# Selection of a crystal with a given band gap from crystals of space group P2

Objective: identify which of 16 crystals of space group P2 has a band gap of 1.562 eV, within 0.200 eV. The band gap is calculated for one candidate at a time with r2SCAN in GPAW 26.7.0. Earlier calculations give the following values of formation energy for the candidates.

```
candidate      formation energy (eV/atom)
Pb6TeSe3S2                        -0.6263
AlGa5SbAs5                        -0.4351
ZnCd5SeS5                         -0.8294
Hf2WGeO8                          -2.7306
GeSnO4                            -1.5770
TiTaMoSi6                         -0.4729
TaNbAl2O8                         -3.1315
ZrHf2SiO8                         -3.3957
Mg3ZnBe2Cd2S8                     -1.2202
Cd6TeSe3S2                        -0.6361
Zn6TeSe3S2                        -0.6502
ZrMoSi4                           -0.4401
TiSiGeO6                          -2.5755
HfTiMoSi6                         -0.4615
TaNbSi4                           -0.4940
Ge3SnO8                           -1.7815
```

Earlier results for crystals of space group P2 show that those with a higher formation energy mostly have a smaller band gap. This guides the choice of candidates.

Run 1, AlGa5SbAs5: 0.889 eV.

Below target. Selecting a lower formation energy: ZnCd5SeS5, formation energy -0.8294 eV/atom, result 1.507 eV.

The value lies within the tolerance around the target of 1.562 eV, so this crystal is the one sought.